# Finding a crystal with a given minimum direct gap among crystals that contain selenium

Which of 11 crystals that contain selenium has a minimum direct gap of 0.58 eV, within 0.06 eV? Calculations in the unnamed code with r2SCAN answer this, one candidate after another. The following table gives one known value per candidate, the mean atomic mass.

| candidate | structure | mean atomic mass (u) |
|---|---|---|
| Ba3SiSe | P3m1 | 103.8 |
| Zn2SeS | P-4m2 | 60.4 |
| LiAlSe2 | I-42d | 48.0 |
| ZnSe | P6_3mc | 72.2 |
| ZnAu2SnSe3S | Cm | 105.9 |
| AlAuSeS | I2_12_12_1 | 83.7 |
| As2Se3 | Pnma | 77.4 |
| Cd5HgSe3S3 | P3m1 | 91.3 |
| MgZn3Cd2Se6 | P31m | 76.6 |
| Cd5HgSeS5 | P31m | 83.5 |
| Cd2PbSe2S | I-4m2 | 103.7 |

We use a rule from earlier results for crystals that contain selenium. In these crystals, the minimum direct gap mostly falls as the mean atomic mass rises. So a higher mean atomic mass points to a smaller minimum direct gap.

We start with Cd2PbSe2S. The calculation gives 1.45 eV. This result is too high. A crystal with a higher mean atomic mass is tried next. That is ZnAu2SnSe3S, with a mean atomic mass of 105.9 u. It gives 0.17 eV. The value is too low. We therefore choose a crystal with a lower mean atomic mass. That crystal is Ba3SiSe, with 103.8 u. It gives 0.63 eV. The result lies within the tolerance. So this is the crystal sought.